What biaxial strain in the (0001) plane brings the band gap of Ge3N4 (P31c) to 1.62 eV? We accept anything within 0.06 eV and find it with LDA calculations in SIESTA. Keep in mind that runs are possible only at 0, +1.5, +3 and +4.5 %, and at no other setting.

Starting at 0 %, we get 2.40 eV.

Starting at the edge of the available settings gave a value above what we want. Nothing lies past that edge, so the search can only continue inward, with +3 %. That run gives 1.60 eV.

This result is close enough to the target of 1.62 eV, which ends the search.